At which biaxial strain in the (0001) plane does the mean nearest-neighbour distance of GeTe (R3m) come to 2.8425 Å, within 0.0030 Å? I tried to answer this with PBEsol calculations in SIESTA 5.4.2. The settings available to me were limited to -2, -1, 0, +1 and +2 %.

My first run, at 0 %, gives 2.8591 Å. So far the value was too high. It is well established that stretching a crystal usually moves its atoms apart, so the next setting to try was −2 %, and it gave 2.8274 Å.

By a straight line through the last two points, the target should lie around −1.0 %. At −1 %, the nearest setting, the result is 2.8434 Å. That is close enough to the target of 2.8425 Å, so the search ends after three runs.